## Searching crystals that contain hafnium for one with a wanted longitudinal speed of sound

Finding which of the 10 crystals that contain hafnium has a longitudinal speed of sound of 6.645 km/s, within 0.070 km/s, meant calculating the candidates one after the other, which I did with PBE in the unnamed plane-wave code.

The table below lists the volume per atom of each candidate, taken from earlier calculations.

```
candidate                  volume per atom (Å³)
Hf2SiGeO8 (I-4)                           10.31
Mg2HfSiO6 (R3)                            10.27
HfGeN2 (R-3m)                             12.96
Sr2HfFeO6 (Fm-3m)                         12.38
HfZnFe2O6 (R3)                            11.01
Ba2Hf2S5O (I4/mmm)                        23.27
BaHfS3 (cubic perovskite)                 25.16
HfO2 (fluorite)                           11.04
Zr2HfN3 (P2/m)                            12.01
Zr3Hf3N8 (Imm2)                           13.57
```

Since earlier results for crystals that contain hafnium show that a larger volume per atom mostly comes with a lower longitudinal speed of sound, I let this guide the choice.

For BaHfS3, the first one I calculated, the result was 4.912 km/s.

This was too low, which called for a smaller volume per atom. I chose Zr2HfN3 at 12.01 Å³, and the result was 6.970 km/s.

The last two results, joined by a straight line, point to a volume per atom of about 14.09 Å³. Among the remaining crystals Zr3Hf3N8 is closest, with 13.57 Å³, and it gave 6.391 km/s.

On a straight line through the previous two points the target falls at a volume per atom of about 12.89 Å³. Taking the nearest candidate left, HfGeN2 (12.96 Å³), gave 5.673 km/s.

The rule of thumb failed for HfGeN2, whose result lay further from the target, so the volume per atom alone does not settle it. The search continued from that point. Being too low, the result pointed to a crystal with a smaller volume per atom. That was Sr2HfFeO6, at 12.38 Å³, with a result of 6.600 km/s.

That matches 6.645 km/s, so this crystal is the one the search was after.